## Choice of the pressure for a wanted lattice parameter c in TiNiSi2Ge2 (C2)

The pressure is sought at which the lattice parameter c of TiNiSi2Ge2 (C2) reaches 4.9465 Å, within 0.0080 Å. This is answered by calculations with PET-OMat-S in UPET. No settings other than 0, 5, 10 and 20 GPa can be used for the runs.

At 20 GPa, a first value of 4.8275 Å is obtained. 10 GPa is chosen next. The reason is that the current value is too low and pressure usually shortens the lattice parameters. The run at 10 GPa gives 4.9001 Å. By a linear estimate, about 3.6 GPa is needed. This is rounded to 5 GPa. There, 4.9414 Å is obtained. The result is close enough to 4.9465 Å, and the search is complete.